## Looking for the right elastic constant C12 among crystals that contain tungsten

Among 10 crystals that contain tungsten, we calculate the elastic constant C12 of one candidate at a time with optB88-vdW in CP2K 2026.2, looking for one within 4.0 GPa of 28.6 GPa. We can start from earlier results, which give the following values of volume per atom for the candidates.

| candidate | structure | volume per atom (Å³) |
|---|---|---|
| NbWTe2Se2 | P3m1 | 25.1 |
| La2WS6 | R-3 | 22.3 |
| WMoTe4 | P-6m2 | 27.3 |
| WO3 | P4/nmm | 14.0 |
| NbWMo2S8 | P-6m2 | 18.6 |
| NbWSe2S2 | P3m1 | 20.5 |
| WTeS | P6_3mc | 22.2 |
| ZrWTe2S2 | P-6m2 | 23.5 |
| WP | WC type | 14.8 |
| WTe2 | R3m | 27.1 |

Past results for crystals that contain tungsten point the way, since a larger volume per atom in these crystals has mostly come with a lower elastic constant C12. First up is La2WS6, and its elastic constant C12 is 44.4 GPa. The result is above the target, so we turn to a crystal with a larger volume per atom, namely ZrWTe2S2 (23.5 Å³), which gives 72.4 GPa. ZrWTe2S2 breaks the rule of thumb. Its result lies further from the target, which shows that the volume per atom alone does not decide the outcome. Since the result exceeds the target, the next candidate has a larger volume per atom. This is WMoTe4 (27.3 Å³), which gives 30.7 GPa. This crystal fits the target of 28.6 GPa, and the search ends here.